Matching a required electron affinity within a set of films that contain phosphorus

Which of 14 films that contain phosphorus has an electron affinity of 3.90 eV, within 0.06 eV? The electron affinity is calculated with PBE+D3 in CP2K, one candidate at a time. All crystal structures had first been relaxed with PBEsol. Band gap for each candidate, from earlier calculations:

```
candidate	crystal structure	film	band gap (eV)
Al2InP3(11-20)	P3m1	5.9 Å	0.56
Hg2P3Cl(001)	C2/c	11.2 Å	0.35
AlInAsP(11-20)	P3m1	8.1 Å	1.49
MgGeAsP(11-20)	R3m	4.0 Å	1.31
GaP(110)	zinc blende	21.1 Å	1.06
Si6P2N4O3(010)	–	8 Å, P at the surface	1.43
Al5As4P(11-20)	R3m	8.0 Å	1.18
Na3PS4(001)	I-43m	13.8 Å	2.42
Ga2In3As2P3(11-20)	R3m	4.1 Å	1.73
Al5As2P3(100)	Imm2	5.9 Å	0.28
Al2Ga3P5(11-20)	R3m	7.7 Å	1.28
AlB2PN2(100)	Imm2	5.1 Å	0.63
Al2AsP(11-20)	R3m	5.9 Å	0.28
Cd2Ge2As3P(110)	–	8 Å, P at the surface	0.70
```

Past results for films that contain phosphorus: where the band gap is larger, the electron affinity is mostly smaller. Choosing candidates on that basis.

For Si6P2N4O3(010), taken first, the calculated electron affinity is 4.05 eV.

Too high, so next a crystal with a larger band gap: AlInAsP(11-20) (band gap 1.49 eV), which gives 3.91 eV.

This is the crystal sought (target 3.90 eV). Search stopped after two runs.